This memo reports a search for the biaxial strain in the (0001) plane at which Os (hcp) has a density of 22.000 g/cm³, to within 0.040 g/cm³. All runs use PBEsol in VASP. Runs are available only at 0, +0.75, +1.5 and +2.25 %.

Run 1 was made at +1.5 % and gave 22.232 g/cm³.

The value so far is too high. Since stretching a crystal usually lowers its density, the next run moves to +2.25 %, which gives 22.005 g/cm³. The result meets the target (22.000 g/cm³) within tolerance. Search complete.